## Search among crystals of space group I4/mcm that contain cobalt for a given density

Among 9 crystals of space group I4/mcm that contain cobalt, one with a density of 3.653 g/cm³ within 0.300 g/cm³ is sought. r2SCAN calculations in the unnamed code, one candidate at a time. Mean atomic mass, already known, for each candidate:

```
candidate,mean atomic mass (u)
V2Co,54
Sc2Co,50
CoSn2,99
Hf2Co,139
Ta2Co,140
Al5Co,32
CoMo2,84
CoGe2,68
CoPb2,158
```

Previous results for crystals of space group I4/mcm that contain cobalt mostly pair a higher mean atomic mass with a higher density, and candidates are chosen accordingly. V2Co first. Its density comes out as 7.182 g/cm³. The result is too high, which points to a lower mean atomic mass. The next candidate is therefore Al5Co, with a mean atomic mass of 32 u, and it gives 3.508 g/cm³. Close enough to 3.653 g/cm³, so this is the crystal sought.